# Matching a target minimum direct gap in Rb3SbBr6 (Fm-3m) by varying the pressure

For Rb3SbBr6 (Fm-3m), the aim is a minimum direct gap of 3.06 eV within 0.01 eV. The pressure is varied, and each setting is calculated with SCAN in VASP 6.6.1. Before these calculations, all structures were relaxed with r2SCAN. The calculations are restricted to the following settings: 0, 1.5, 3 and 6 GPa.

A first calculation at 0 GPa gives a value of 3.10 eV.

With the first run at the extreme setting and its value too high, there is no room to move outward. The search proceeds with 1.5 GPa and obtains 3.07 eV.

This is within the tolerance of the target, so the search ends here.